## Searching crystals of three elements for a target effective hole mass

Among 11 crystals of three elements, we seek one whose effective hole mass is 1.936 mₑ within 0.020 mₑ, calculating candidates one by one with PBE+D3 in VASP. The crystal structures had been relaxed beforehand with PBEsol. Earlier calculations give the band gap of each candidate, listed in the table below.

```
candidate,structure,band gap (eV)
Al4AsP3,Amm2,1.331
Zn2SeS,R3m,1.554
AlGa5N6,P3m1,2.180
Al3As2P,I-4m2,1.454
Sr3PCl3,Pm-3m,1.548
Rb4HCl3,P4/mmm,3.282
Al4GaAs5,I-4,1.466
CsPbI3,I4/mcm,1.405
Sr3AsCl3,Pm-3m,1.550
AlInS3,R3c,1.673
Sr3SbCl3,Pm-3m,1.560
```

For crystals of three elements, earlier results link a larger band gap with a larger effective hole mass in most cases, which indicates where to look next.

Calculation starts with Al3As2P, whose effective hole mass comes out at 0.275 mₑ. With the result below the target, the search moves to a larger band gap and takes Rb4HCl3 (3.282 eV), which gives 1.931 mₑ. This is the crystal sought, and the search ends.